We search 15 crystals of three elements for one with a band gap of 3.300 eV to within 0.100 eV. Candidates are calculated one after another using PBE in Quantum ESPRESSO 7.5. The crystal structures had been relaxed with PBEsol before these calculations. As a guide, the known values of the mean atomic mass are listed below for each candidate.

```
candidate,structure,mean atomic mass (u)
Mn2Co3Ni3,Pmm2,57.8
InOF,Fddd,49.9
SiPbSb2,P3m1,119.7
CdSeO3,Pnma,47.9
Hf2GeO6,C222,58.4
ZnSnO3,R32,46.4
KSnAs,P6_3mc,77.6
ZnNi2Cu,Heusler,61.6
TaWO4,Cmmm,71.5
Si3Ge3N8,P-6,29.6
YAlN2,P3m1,36.0
ZrTiAs2,P3m1,72.2
Ti3Mo2N5,R-3m,40.6
Ta2As3P,Cm,102.9
Ca4As2Se,P-6m2,55.6
```

In crystals of three elements, as earlier results show, those with a higher mean atomic mass mostly have a smaller band gap. The search is directed accordingly.

We start with TaWO4, which gives 0.000 eV.

This is too low, so a crystal with a lower mean atomic mass comes next: Si3Ge3N8, whose mean atomic mass is 29.6 u. It gives 3.251 eV.

The search thus ends with this crystal, which meets the target within the tolerance.